# Target mean nearest-neighbour distance search in crystals that contain aluminium

This search goes through 10 crystals that contain aluminium, calculating the mean nearest-neighbour distance of each in turn with PBE in Quantum ESPRESSO, until one reaches 1.9325 Å within 0.0300 Å. For guidance, the known mean atomic mass of each candidate appears in the following table.

| candidate | structure | mean atomic mass (u) |
|---|---|---|
| TiAl | CsCl type | 37.42 |
| ScAl3N4 | P-43m | 22.74 |
| Al4CuPd | P4/mmm | 46.32 |
| Al6Co3AgPt2 | P-3m1 | 69.73 |
| AlFe2W | Heusler | 80.63 |
| Al3SbAsP | Cm | 51.43 |
| Al2GaInN4 | P222_1 | 36.82 |
| AlIn2B5N8 | P3m1 | 26.42 |
| Al3GaBAs5 | R3m | 53.61 |
| Al3In2Sb4P | R3m | 82.86 |

Among crystals that contain aluminium, earlier results show that a higher mean atomic mass mostly goes with a larger mean nearest-neighbour distance, and the choice follows this. For Al3SbAsP, the first candidate, the mean nearest-neighbour distance is 2.4556 Å. Above target, so the search moves to a lower mean atomic mass: ScAl3N4 at 22.74 u gives 1.9461 Å. This is the crystal that was looked for. It meets 1.9325 Å, and the search needed two runs.